Finding a target isotopically pure lattice thermal conductivity at 300 K in crystals of three elements

Which of 10 crystals of three elements has an isotopically pure lattice thermal conductivity at 300 K of 10.72 W/(m K), within 2.00 W/(m K)? We calculate the isotopically pure lattice thermal conductivity at 300 K one candidate at a time with PBEsol in the unnamed code. The table lists the transverse speed of sound of each candidate from earlier calculations.

```json
[
  {"candidate": "Y2Si2O7", "structure": "C2/m", "transverse speed of sound (km/s)": 3.836},
  {"candidate": "GaIn2Sb3", "structure": "I-4m2", "transverse speed of sound (km/s)": 2.012},
  {"candidate": "Al3AsP2", "structure": "P-4m2", "transverse speed of sound (km/s)": 3.916},
  {"candidate": "CdSiAs2", "structure": "I-42d", "transverse speed of sound (km/s)": 2.523},
  {"candidate": "Hg4Te3Se", "structure": "P-4m2", "transverse speed of sound (km/s)": 1.320},
  {"candidate": "ZrTiO4", "structure": "Pmc2_1", "transverse speed of sound (km/s)": 2.721},
  {"candidate": "Ga5AsP4", "structure": "Imm2", "transverse speed of sound (km/s)": 3.399},
  {"candidate": "Al7As6P", "structure": "R3m", "transverse speed of sound (km/s)": 3.383},
  {"candidate": "Cu2GeTe3", "structure": "Imm2", "transverse speed of sound (km/s)": 1.954},
  {"candidate": "Ba3SeS2", "structure": "P-3m1", "transverse speed of sound (km/s)": 2.303}
]
```

In crystals of three elements, a higher isotopically pure lattice thermal conductivity at 300 K mostly goes with a higher transverse speed of sound, according to earlier results. This guides the search.

The search begins with Hg4Te3Se. The result is 1.05 W/(m K). That falls short. A higher transverse speed of sound should help, so we take Cu2GeTe3 with 1.954 km/s. It yields 9.71 W/(m K). That matches 10.72 W/(m K). The search ends after two runs.